This search looks for the thickness of a film with (001) faces at which the density of states near the Fermi level of Ti2CrN3 (Immm) comes to 0.376 states/eV per atom, within 0.002 states/eV per atom, using PBEsol in the unnamed plane-wave code. Only the settings 4.4, 8.8, 13.1 and 17.5 Å are available for runs.

The first run, at 8.8 Å, gives 0.413 states/eV per atom.

Too high, and with only one run the right direction is unclear, so we probe 13.1 Å, which returns 0.382 states/eV per atom.

We keep the direction and extend the step to 17.5 Å. The result is 0.377 states/eV per atom.

With the result inside the tolerance around the target of 0.376 states/eV per atom, the search finishes after three runs.